Sought: a crystal among 9 indium-doped crystals that contain tellurium whose maximum gap near the Fermi level is 1.0 eV, within 0.1 eV. The maximum gap near the Fermi level is obtained with PBEsol in GPAW 26.7.0, for one candidate at a time.

Earlier calculations provide the distance to the site's neighbours of every candidate. The values are shown below.

\begin{tabular}{lrrr}
\hline
candidate & crystal structure & defect & mean distance to neighbours (Å) \\
\hline
Zn3CdTe2Se2 & Pm & In-doped, cell of 32 atoms & 2.803 \\
MgCdTeS & R3m & In-doped, cell of 28 atoms & 2.692 \\
PbSb2Te4 & – & In-doped, sheet, cell of 28 atoms & 3.093 \\
ZnTe & wurtzite & In-doped, cell of 36 atoms & 2.857 \\
GaTe & – & In-doped, sheet, cell of 36 atoms & 2.752 \\
Zn2TeSe & R3m & In-doped, cell of 28 atoms & 2.735 \\
GeSb2Te4 & – & In-doped, sheet, cell of 28 atoms & 3.024 \\
MgCdTe2 & R3m & In-doped, −2\% biaxial strain in the (0001) plane, cell of 28 atoms & 2.894 \\
ZnCdTe2 & R3m & In-doped, cell of 28 atoms & 2.908 \\
\hline
\end{tabular}

For indium-doped crystals that contain tellurium, earlier results indicate that the maximum gap near the Fermi level mostly falls as the distance to the site's neighbours rises. Candidates were therefore chosen on this basis.

The calculation for the first candidate, In-doped GeSb2Te4, yields 0.2 eV. The last value lies below the target. Moving to a smaller distance to the site's neighbours, In-doped GaTe (2.752 Å) is calculated, and 1.5 eV is obtained. The straight line through the two latest results indicates a distance to the site's neighbours of about 2.857 Å. Among those left, In-doped ZnTe, at 2.857 Å, is nearest. It yields 1.0 eV. In-doped ZnTe meets the target with 1.0 eV, after three runs.